A worked search: bulk modulus across crystals with the spinel structure that contain oxygen

Which crystal should we pick? The candidates are 11 crystals with the spinel structure that contain oxygen. The goal is a bulk modulus of 130.86 GPa, within 6.00 GPa. We compute the bulk modulus of each candidate separately, with PET-OMat-S in UPET. We already know the volume per atom of every candidate from earlier calculations. Here they are.

```
candidate,volume per atom (Å³)
SiSn2O4,14.3
HfFe2O4,12.4
Ga2FeO4,11.1
AlRu2O4,10.7
MnNi2O4,10.6
LiCo2O4,9.3
Mg2TiO4,10.8
Rb2WO4,20.9
AlCd2O4,12.9
TiNi2O4,10.6
K2WO4,18.7
```

We can use a trend seen in crystals with the spinel structure that contain oxygen. Those with a larger volume per atom mostly have a lower bulk modulus.

1. We start with HfFe2O4. The result is 138.49 GPa.
2. Above the target, so the next candidate should have a larger volume per atom. AlCd2O4, at 12.9 Å³, gives 129.67 GPa.

So this is the crystal that matches the target of 130.86 GPa. The search ends.